### Crystals that contain indium: selection by effective electron mass

Among 12 crystals that contain indium, a crystal is sought whose effective electron mass is 0.25 mₑ, within 0.01 mₑ. Each candidate is calculated in turn with LDA, using CP2K. The crystal structures had been relaxed beforehand with a different method, PBE.

The table below lists the minimum direct gap for each candidate, taken from earlier calculations.

```json
[
  {"candidate": "Sc2GaInN4", "structure": "Pmm2", "minimum direct gap (eV)": 1.58},
  {"candidate": "AlGaInN3", "structure": "P3m1", "minimum direct gap (eV)": 0.74},
  {"candidate": "AlIn5P6", "structure": "Pm", "minimum direct gap (eV)": 0.52},
  {"candidate": "GaInO3", "structure": "R-3", "minimum direct gap (eV)": 1.48},
  {"candidate": "ScAl2InN4", "structure": "P3m1", "minimum direct gap (eV)": 1.64},
  {"candidate": "ScInO3", "structure": "R32", "minimum direct gap (eV)": 2.83},
  {"candidate": "AlIn3Cd2O8", "structure": "R-3m", "minimum direct gap (eV)": 0.90},
  {"candidate": "ScIn3O6", "structure": "R3", "minimum direct gap (eV)": 1.94},
  {"candidate": "RbInSiO4", "structure": "P6_3", "minimum direct gap (eV)": 2.67},
  {"candidate": "Sc2GaInO6", "structure": "R3", "minimum direct gap (eV)": 2.94},
  {"candidate": "Sc7InN8", "structure": "C2/m", "minimum direct gap (eV)": 0.35},
  {"candidate": "Al5Ga2InN8", "structure": "P-42m", "minimum direct gap (eV)": 2.42}
]
```

Earlier results for crystals that contain indium show that those with a larger minimum direct gap mostly have a larger effective electron mass. This guides the choice of candidates.

1. Starting with RbInSiO4, the result is 0.47 mₑ.
2. This is too high, so a crystal with a smaller minimum direct gap is taken next: GaInO3, whose minimum direct gap is 1.48 eV. It gives 0.16 mₑ.
3. A linear estimate places the target at a minimum direct gap of about 1.83 eV. Among the remaining candidates, ScIn3O6 is nearest with 1.94 eV, and its result is 0.25 mₑ.

This lies within the tolerance of the target, and the crystal is the one looked for. The search ends after three runs.